### Locating the wanted band gap among crystals that contain oxygen

Which of 12 crystals that contain oxygen has a band gap of 2.2 eV, within 0.2 eV? Candidates are calculated one at a time with SCAN in VASP. The structures were relaxed beforehand with r2SCAN. The following table gives the mean atomic mass of every candidate, known in advance.

| candidate | mean atomic mass (u) |
|---|---|
| KBe2BH2O3 (R32) | 13.11 |
| BaSrTaSnO6 (P4mm) | 62.06 |
| MgHfAl2O6 (R32) | 35.28 |
| NaLaSn2O6 (P4/mmm) | 49.53 |
| SiO2 (I4/mmm) | 20.03 |
| SrCO3 (R-3c) | 29.53 |
| FeWO4 (P2/c) | 50.61 |
| K2WO4 (C2/m) | 46.58 |
| BaTiFe2O6 (R3) | 39.29 |
| FeRuBi2O6 (C2/m) | 67.09 |
| Ba4Sb2O (I4/mmm) | 115.55 |
| HfWO4 (Pmmm) | 71.05 |

Within crystals that contain oxygen, candidates with a higher mean atomic mass have mostly shown a smaller band gap in earlier results, which directs the selection. First, SrCO3 is calculated. Its band gap is 5.2 eV. Too high. A candidate with a higher mean atomic mass is next, BaSrTaSnO6 (62.06 u), which gives 0.0 eV. Linear estimate: mean atomic mass of about 48.30 u. Nearest remaining candidate: NaLaSn2O6 (49.53 u), giving 2.3 eV. This crystal is the one sought, and the search ends.